Biaxial strain in the (001) plane as a route to a target density in SiGe7 (C2/m)

At which biaxial strain in the (001) plane does the density of SiGe7 (C2/m) reach 5.033 g/cm³, within 0.006 g/cm³? Calculations with Tersoff in LAMMPS 22 Jul 2025 answer this. Runs could be performed at -0.5, 0, +0.5 and +1 % and at no other settings.

At +1 %, the first run yields 4.923 g/cm³.
The value so far was too low. Since stretching a crystal usually lowers its density, the next run moved to +0.5 %, which gave 4.960 g/cm³.
On a straight line through the two latest results, the target falls at about −0.49 %, and the run at −0.5 %, the nearest available setting, gives 5.037 g/cm³.
Since this is within the tolerance of the target value, the search was complete after three runs.